# Screening crystals of space group R3m that contain chlorine by minimum direct gap

This entry searches 14 crystals of space group R3m that contain chlorine for one whose minimum direct gap is 4.7 eV to within 0.2 eV. Candidates are calculated one after another with HSE06@PBE, using GPAW 26.7.0. Structural relaxation was done separately, with PBE, prior to the calculations reported here.

Already known for all of them, the mean atomic mass is shown in the following table.

| candidate | mean atomic mass (u) |
|---|---|
| NaAgBrCl | 61.6 |
| Cs2PtI3Cl3 | 105.3 |
| SrCaNCl | 44.3 |
| CsRbPtBr3Cl3 | 84.4 |
| LiYNCl | 36.3 |
| CsGeCl3 | 62.4 |
| Ca2ClF3 | 28.8 |
| Sr2IBrCl2 | 75.5 |
| Cs2HfI3Cl3 | 103.5 |
| NaLiBrCl | 36.3 |
| KClO3 | 24.5 |
| CsRbICl | 95.2 |
| CsKPtBr3Cl3 | 79.2 |
| CsNaICl | 79.6 |

Earlier results for crystals of space group R3m that contain chlorine show that those with a higher mean atomic mass mostly have a smaller minimum direct gap, and this guides the choice of candidates.

The crystal CsRbPtBr3Cl3 comes first, and its minimum direct gap turns out to be 2.8 eV.

The value is too low, which points to a lower mean atomic mass. The next choice, SrCaNCl at 44.3 u, yields 3.4 eV.

Since the result lies below the target, the next candidate should have a lower mean atomic mass. The crystal KClO3, with 24.5 u, gives 6.9 eV.

That is too high, so a crystal with a higher mean atomic mass is chosen next: LiYNCl, whose mean atomic mass is 36.3 u. It gives 4.8 eV.

With this the result falls inside the tolerance, which identifies the crystal that was looked for.